At which pressure does the lattice parameter a of Al2GaInSbAs3 (P2_1) come to 5.890 Å, to within 0.008 Å? This question is addressed through PBEsol calculations carried out in GPAW. Calculations can be carried out only at the following settings: 0, 1.5, 3, 4.5 and 6 GPa.

The initial run was made at 3 GPa and produced 5.810 Å.

The value obtained so far is too low. Since pressure usually shortens the lattice parameters, the next run was made at 0 GPa, which gives 5.894 Å.

The target of 5.890 Å is thus reached at 0 GPa, where the value is 5.894 Å.

If the runs are interpolated, 5.890 Å exactly is expected at approximately 0.14 GPa.